We search for the isotropic strain that brings the volume per atom of BaTiO3 (cubic perovskite) to 13.91 Å³ within 0.10 Å³, using PBEsol in the unnamed code. The available runs cover -1.78, -0.36, 0, +3.45 and +4.28 % and no settings in between.

The search begins at 0 %, which gives 12.51 Å³. The current result is too low, and a stretched lattice has more volume per atom. The search therefore tries +4.28 % next and obtains 14.19 Å³.

The straight line through the two latest runs hits the target at about +3.57 %. We take +3.45 %, the nearest setting, and obtain 13.85 Å³. That result meets the tolerance, and the search ends after three runs.

The following table collects all runs from this study in the order they were carried out.

\begin{tabular}{lr}
\hline
strain (\%) & volume per atom (Å³) \\
\hline
0 & 12.51 \\
4.28 & 14.19 \\
3.45 & 13.85 \\
\hline
\end{tabular}